Share of C replaced by B as a control on the lattice parameter a of V3WC4 (Pm-3m)

We search for the share of C replaced by B that brings the lattice parameter a of V3WC4 (Pm-3m) to 4.2024 Å, with a tolerance of 0.0010 Å. Each run uses PBEsol in GPAW. The calculations can be set up for the following settings and no others: 0, 6.25, 12.5 and 25 %.

We start at 25 % and obtain 4.2187 Å.
The first result, taken at an end of the range, was too high. This leaves only one direction open. Running with 6.25 % gives 4.2026 Å.
The target is reached at 6.25 %, with 4.2026 Å. This took two runs.